# The band gap of crystals that contain silicon and a search for a target value

The task is to find, among 9 crystals that contain silicon, a crystal whose band gap is 6.130 eV to within 0.200 eV. I run HSE06@PBE calculations in GPAW 26.7.0 for one candidate after another. For the structures themselves I relied on a prior relaxation with r2SCAN. The table below gives the mean atomic mass of each candidate, which is known in advance.

| candidate | structure | mean atomic mass (u) |
|---|---|---|
| SiSn | C2/m | 73.4 |
| ZrSi7C8 | P3m1 | 24.0 |
| SiCO4 | I4_1md | 17.3 |
| Si2PbC3 | P6_3mc | 49.9 |
| BaHfSi3O9 | P-6c2 | 38.9 |
| ZrSiGe2O8 | Pm | 32.7 |
| Si7SnC8 | Cm | 25.7 |
| SiSn3O8 | C2 | 42.7 |
| SiGe | I2_12_12_1 | 50.4 |

For crystals that contain silicon, earlier results suggest that the band gap is mostly smaller where the mean atomic mass is higher. I let this guide the search. First I calculate Si2PbC3, which gives 1.273 eV. The result lies below the target. Next I take ZrSi7C8, with a lower mean atomic mass of 24.0 u, and obtain 1.411 eV. To bring the value up, I go to a crystal with a lower mean atomic mass: SiCO4 (17.3 u). It gives 7.098 eV. My three runs did not turn up the crystal I was after. Judging by the results and by the rule that steered the search, its mean atomic mass ought to lie between 17.3 u and 24.0 u. I have no untried candidate there, so I stop. The best I found was SiCO4, at 7.098 eV.